This entry records a search for the strain along [001] under uniaxial stress at which MgSn3O4 (Cm) has a density of 5.728 g/cm³, to within 0.007 g/cm³. All runs use PBE+D3(BJ) in the unnamed code. No settings other than -1.2, 0, +1.2 and +2.4 % could be computed in this series.

The series began at 0 %, with a result of 5.781 g/cm³.

The present result is too high, and because stretching a crystal usually lowers its density, the appropriate side of the range is clear. The next run, at +1.2 %, returned 5.730 g/cm³.

The target is thus met within the tolerance, and the search concludes.